At what shear strain between [1-100] and [11-20] does Ba2LaSbO6 (R-3) reach a band gap of 4.794 eV, within 0.005 eV? I addressed this with a series of r2SCAN calculations in VASP. Calculations can be carried out only at the following settings: 0, +0.75, +1.5 and +2.25 %.

The first run, at 0 %, gave 4.843 eV. Starting from an extreme setting gave a value that was too high. With every remaining setting on one side, +0.75 % was tried next, and the result was 4.823 eV. A straight line through the last two runs reaches the target at about +1.84 %. The nearest available setting is +1.5 %, which gave 4.796 eV. This lies within the tolerance around the target of 4.794 eV, so I ended the search after three runs.

Below, each of the runs described above appears in the order in which I performed it.

\begin{tabular}{lr}
\hline
strain (\%) & band gap (eV) \\
\hline
0 & 4.843 \\
0.75 & 4.823 \\
1.5 & 4.796 \\
\hline
\end{tabular}